Among 13 crystals with the cubic Laves structure, the goal is a density of 6.1 g/cm³, within 0.3 g/cm³. Candidates are calculated individually with PBE using VASP.

Here is the mean atomic mass of every candidate, which is already available.

\begin{tabular}{lr}
\hline
candidate & mean atomic mass (u) \\
\hline
Si2I & 61.02 \\
YZn2 & 73.22 \\
Ti2Si & 41.27 \\
Cs2Ru & 122.30 \\
Na2Hf & 74.82 \\
CdAg2 & 109.38 \\
CaNi2 & 52.49 \\
TlRh2 & 136.73 \\
Ag2Au & 137.57 \\
LaTa2 & 166.94 \\
BiTe2 & 154.73 \\
Cu2Au & 108.02 \\
ZrSi2 & 49.13 \\
\hline
\end{tabular}

Earlier results show that, for crystals with the cubic Laves structure, those with a higher mean atomic mass mostly have a higher density. The choice of candidates follows this.

For the first calculation I took CdAg2. The result is 9.0 g/cm³. Too high, so the next choice is YZn2, whose mean atomic mass is lower at 73.22 u. The result is 6.3 g/cm³. That is within tolerance, so this crystal is the answer to the search.